This search covers 12 gallium vacancies. The target is a defect formation energy of 3.10 eV, within 0.30 eV. PET-OMat-S calculations in UPET 0.3.1 are run for one candidate at a time. The table below gives the outward shift of the neighbours of each candidate, taken from earlier calculations.

| candidate | crystal structure | defect | mean outward shift of neighbours (Å) |
|---|---|---|---|
| Ga3AlN4 | Cm | Ga vacancy (site 2 of 3), cell of 31 atoms | 0.2 |
| GaInO3 | R32 | Ga vacancy, cell of 39 atoms | 0.2 |
| GaAlAs2 | P3m1 | Ga vacancy (site 1 of 3), cell of 47 atoms | -0.1 |
| Ga2TeSe | – | Ga vacancy (next to 1 Ga and 3 Se), sheet, cell of 35 atoms | -0.6 |
| Ga2InN3 | P3m1 | Ga vacancy (site 1 of 4), cell of 35 atoms | 0.3 |
| GaBO3 | R-3c | Ga vacancy, cell of 39 atoms | 0.2 |
| AlGa4InP6 | P3m1 | Ga vacancy (site 2 of 4), cell of 35 atoms | -0.1 |
| GaInAsP | R3m | Ga vacancy, cell of 27 atoms | -0.6 |
| GaInAsN | P3m1 | Ga vacancy, cell of 35 atoms | 0.1 |
| GaAs | I-4m2 | Ga vacancy, −2% biaxial strain in the (001) plane, cell of 31 atoms | -0.3 |
| Sc3Ga2N5 | C2/m | Ga vacancy, cell of 29 atoms | 0.2 |
| Ga6Sb3AsP2 | P3m1 | Ga vacancy (site 6 of 6), cell of 35 atoms | -0.5 |

The choice of candidates follows a trend seen in earlier results for gallium vacancies. In these, a larger outward shift of the neighbours usually comes with a higher defect formation energy. We start with the Ga vacancy in GaInAsP. The calculation gives 2.04 eV. Too low, so we move to a larger outward shift of the neighbours. The candidate is the Ga vacancy in Ga6Sb3AsP2, at -0.5 Å. The calculation yields 2.08 eV. The value is below the target. The next candidate needs a larger outward shift of the neighbours. The Ga vacancy in GaAs has -0.3 Å and gives 2.12 eV. This is too low. A crystal with a larger outward shift of the neighbours is next: the Ga vacancy in GaAlAs2, with -0.1 Å. It gives 2.99 eV. This crystal fulfils the target of 3.10 eV. The search is complete.